## Crystals of space group P3m1: search by transverse speed of sound

Problem: which of 13 crystals of space group P3m1 has a transverse speed of sound of 3.781 km/s within 0.090 km/s? The transverse speed of sound is calculated one candidate at a time with PET-OMAD-S in UPET. Known volume per atom of the candidates (earlier calculations):

| candidate | volume per atom (Å³) |
|---|---|
| LuCuS2 | 18.7 |
| HfTaV2N4 | 9.6 |
| Ag2ICl | 29.5 |
| Si4Ge3Pb2C3 | 18.2 |
| CuBSe2 | 17.1 |
| HfTiVN3 | 9.7 |
| TaWMoAs3 | 16.2 |
| HfNb2CN2 | 11.0 |
| Zn3HgTe4 | 29.6 |
| Cd2TeS | 29.3 |
| ZrSi3Ge3C | 19.6 |
| Ga3In2AuAs6 | 24.7 |
| Al6As5P | 22.5 |

Among crystals of space group P3m1, a larger volume per atom has in earlier results mostly gone with a lower transverse speed of sound. The choice of candidates follows this rule. ZrSi3Ge3C is calculated first. Its transverse speed of sound is 3.036 km/s. Too low. Next: TaWMoAs3, with a smaller volume per atom (16.2 Å³). Result: 2.901 km/s. The result for TaWMoAs3 runs counter to the expected trend and moves away from the target, which shows that more than the volume per atom is involved. Further candidates are calculated. Since the value lies below the target, HfTiVN3 is chosen for its smaller volume per atom of 9.7 Å³. It yields 3.933 km/s. A straight line through the last two results puts the target at a volume per atom of about 10.7 Å³. Of the crystals left, HfNb2CN2 comes nearest, with 11.0 Å³, and gives 3.740 km/s. The tolerance is met, and this crystal is the one looked for. The search took four runs.